**Which of the single layers reaches the wanted minimum direct gap**

The aim is to find, among 11 single layers, a crystal whose minimum direct gap is 2.80 eV to within 0.08 eV. The minimum direct gap was computed with PBE+D3 in CP2K 2026.2, one candidate at a time. Below, the candidates are listed together with their mean nearest-neighbour distance from earlier calculations.

\begin{tabular}{lr}
\hline
candidate & mean nearest-neighbour distance (Å) \\
\hline
SnS2 & 2.612 \\
GaInTeSe & 2.652 \\
PbO & 2.279 \\
Bi2Se3 & 2.924 \\
InBiSe3 & 2.791 \\
GeSe & 2.571 \\
Al2SeS & 2.392 \\
Bi2Te3 & 3.124 \\
Bi3SbTe6 & 3.088 \\
CdI2 & 3.028 \\
Bi2S3 & 2.805 \\
\hline
\end{tabular}

In earlier results for single layers, the mean nearest-neighbour distance and the minimum direct gap mostly move in opposite directions, so that a larger mean nearest-neighbour distance goes with a smaller minimum direct gap. We use this to pick candidates.

Starting with Bi2Se3, we obtain a minimum direct gap of 1.29 eV. Since the result is too low, we moved to a smaller mean nearest-neighbour distance and calculated Al2SeS (2.392 Å), obtaining 2.68 eV. A straight line through the last two results puts the target at a mean nearest-neighbour distance of about 2.346 Å. Of the candidates left, PbO comes nearest (2.279 Å), and it gives 2.80 eV. The search is complete: this is the crystal being looked for.